Among 11 films with (110) faces that contain copper, I want the one whose work function comes to 3.25 eV within 0.04 eV. The work function is calculated with r2SCAN in the unnamed code, candidate by candidate.

Table of mean nearest-neighbour distance for the candidates, taken from earlier calculations:

| candidate | crystal structure | film | mean nearest-neighbour distance (Å) |
|---|---|---|---|
| CuSe(110) | zinc blende | 7.6 Å | 2.29 |
| CuPd(110) | CsCl type | 18.8 Å | 2.57 |
| Hf4ZnCuPt2(110) | – | 9 Å, Zn at the surface | 2.77 |
| Hf4CuAuPt2(110) | – | 9 Å, Au at the surface | 2.76 |
| Cu7Sb2(110) | – | 11 Å, Sb at the surface | 2.52 |
| AlCu8(110) | I4/mmm | 10.8 Å | 2.51 |
| SrCu2Sb2(110) | P4/nmm | 4.5 Å | 2.67 |
| Al2Ni3Cu3Sn(110) | – | 12 Å, Sn at the surface | 2.44 |
| YCu(110) | CsCl type | 9.7 Å | 2.82 |
| NiCu(110) | P4/mmm | 5.2 Å | 2.44 |
| TiCu(110) | P4/nmm | 8.8 Å | 2.53 |

For films with (110) faces that contain copper, earlier results suggest that the work function is mostly smaller where the mean nearest-neighbour distance is larger. I pick candidates on that basis. The first crystal I calculate is SrCu2Sb2(110), with a work function of 3.93 eV. Since the value is too high, I pick YCu(110), whose mean nearest-neighbour distance is larger at 2.82 Å. Result: 3.23 eV. That is the one. I stop here.